Among 11 films that contain tin, which one reaches a work function of 4.236 eV, within 0.030 eV? Calculations with PBE in VASP 6.6.1 go through them one at a time.

Here is the mean nearest-neighbour distance for each candidate, taken from earlier calculations.

```
candidate,crystal structure,film,mean nearest-neighbour distance (Å)
Cd2Ni3Sn2(110),C2/m,11.6 Å,2.572
Mg2SiSnN4(100),I-4,11.8 Å,1.877
CuAuSn8(010),C222,17.6 Å,2.797
Li2Au3Sn(010),C2/m,4.2 Å,2.649
CuAu3Sn4(100),C2/m,5.5 Å,2.703
NiPtSn2(010),Pnnm,7.1 Å,2.615
Mg4SnPb(110),–,"10 Å, Sn at the surface",2.940
CaMg2Sn2S5(100),I4/mmm,6.0 Å,2.643
SnPb2Sb3(100),–,"9 Å, Pb at the surface",3.060
Si4SnC(11-20),–,"7 Å, Sn at the surface",2.158
InAg3Sn2(100),–,"7 Å, Sn at the surface",2.944
```

In earlier results for films that contain tin, a smaller work function mostly came with a larger mean nearest-neighbour distance, so the mean nearest-neighbour distance serves as a guide.

1. The first candidate is NiPtSn2(010), with a work function of 4.289 eV.
2. Too high, so the next pick has a larger mean nearest-neighbour distance. That is Li2Au3Sn(010), at 2.649 Å, and it comes out at 3.673 eV.
3. That is too low, so a crystal with a smaller mean nearest-neighbour distance is next: CaMg2Sn2S5(100), whose mean nearest-neighbour distance is 2.643 Å. It gives 3.977 eV.

The results so far, together with the search rule, narrow the wanted mean nearest-neighbour distance to between 2.615 Å and 2.643 Å. Unfortunately, no candidate left to try falls there, so the search ends here. The closest value we saw was 4.289 eV, for NiPtSn2(010).